## Targeting a given shear modulus within crystals of space group P4/mmm

Among 9 crystals of space group P4/mmm, we seek one whose shear modulus is 120.9 GPa within 4.0 GPa, calculating candidates one by one with PET-OMAD-S in UPET 0.3.1.

For each candidate, the mean nearest-neighbour distance is known from earlier calculations and appears in the following table.

```
candidate     mean nearest-neighbour distance (Å)
TaNbRu2                                    2.6918
WSeO6                                      1.8409
Sc2SeS                                     2.6374
LaPdPb2                                    3.2612
MoTeO6                                     1.9072
PtWMo2                                     2.7710
TaNbB2                                     2.2884
Al7Sn                                      2.8478
Cs2SnPbBrCl5                               3.0116
```

The choice is guided by earlier results for crystals of space group P4/mmm: in these, a larger mean nearest-neighbour distance mostly comes with a lower shear modulus.

The first candidate is MoTeO6, with a shear modulus of 109.1 GPa.

The value is too low, which points to a smaller mean nearest-neighbour distance. The next candidate, WSeO6 at 1.8409 Å, gives 119.9 GPa.

This is the crystal sought, and the search ends.